The question is at which shear strain ε_xy the band gap of MgSe (rock salt) reaches 2.38 eV. A tolerance of 0.01 eV is allowed. Calculations with r2SCAN in the unnamed code answer it. The available settings are 0, +0.29, +0.57, +0.86, +1.14, +1.43, +1.71 and +2 %. No others can be used.

A run at +1.71 % comes first. It returns 2.27 eV.

The value lies below the target. The direction is not yet known. So we try +2 %, which gives 2.23 eV.

The linear estimate from the last two runs is about +0.91 %. We run the nearest setting, +0.86 %. The result is 2.38 eV.

This matches the target of 2.38 eV within the tolerance. The search ends after three runs.